This section locates the biaxial strain in the (010) plane at which the calculated band gap of SiGe4SnN8 (C2/m) equals 0.65 eV, within 0.04 eV. All runs use PBE in GPAW 26.7.0. No setting other than -1.2, 0, +1.2 and +2.4 % can be sampled.

A first calculation at 0 % returns 1.21 eV. Too high, but a single point leaves the direction open, so a second run follows at +1.2 %. It yields 0.94 eV. Drawing a straight line through the last two results points to about +2.5 %. The run at +2.4 %, closest to this, gives 0.66 eV. No further adjustment is required, as this result meets the tolerance.